Aim: find the biaxial strain in the (001) plane at which the minimum direct gap of LiInO2 (I4_1/amd) reaches 2.32 eV, within 0.01 eV. Calculations with WC in FLEUR MaX-R8.1 answer this. The structures used here come from a relaxation with PBEsol. That step came first. Only the settings 0, +1.2, +2.4 and +3.6 % can be computed.

Start at 0 %. The run gives 2.53 eV. The first run used a setting at one end of the range. Its value was too high. Only settings on one side remain. The next run uses +2.4 %. It gives 2.40 eV.

From the last two runs, a straight line puts the target at about +3.9 %. At +3.6 %, the closest setting, the run gives 2.32 eV. This lies within the tolerance. The search is complete after three runs.